Which of 13 crystals of space group Pm had a mean nearest-neighbour distance of 2.17 Å, within 0.04 Å? To find out, we calculated the mean nearest-neighbour distance of one candidate at a time, using LDA in GPAW.

We already had the mean atomic mass of all candidates, as shown in the table below.

| candidate | mean atomic mass (u) |
|---|---|
| Ge3Sn3N8 | 49 |
| Al3InN4 | 31 |
| TaSiC2 | 58 |
| Al3InAs4 | 62 |
| Si3Ge4C | 48 |
| Mg3Cd4HgSe8 | 85 |
| Al3GaAs2P2 | 45 |
| Al3InP4 | 40 |
| ZnBe2CdO4 | 32 |
| ScAl2GaN4 | 28 |
| Pb4ICl7 | 100 |
| GeSnTe2 | 112 |
| Hf2GeSnO8 | 56 |

Among crystals of space group Pm, a higher mean atomic mass had mostly gone together with a larger mean nearest-neighbour distance in earlier results. This pattern helped us decide which candidate to try.

We began with ScAl2GaN4 and obtained a mean nearest-neighbour distance of 1.91 Å. The last value was too low, so we looked for a higher mean atomic mass. With 48 u, Si3Ge4C fit, and it gave 2.17 Å. Since this matched the target of 2.17 Å closely enough, we had found the crystal we wanted.